To answer at which share of Cd replaced by Zn the volume per atom of MgCdTe2 (R3m) reaches 33.7 Å³ within 0.2 Å³, runs with PBEsol in Quantum ESPRESSO 7.5 are carried out. Only the settings 0, 33.3, 66.7 and 100 % were available for the runs.

A first run is made at 100 % and gives 30.5 Å³. Because the opening run already used the outermost setting and came out too low, the search could move in one direction only. The next run used 66.7 %, with the result 31.6 Å³.

From a straight line through the last two points, about 3 % should reach the target. Running at the nearest setting, 0 %, gives 33.8 Å³. Here the tolerance is met, and the search stops after three runs in total.

All of the runs described so far are summarised below, in the sequence in which they were performed.

| share replaced (%) | volume per atom (Å³) |
|---|---|
| 100 | 30.5 |
| 66.7 | 31.6 |
| 0 | 33.8 |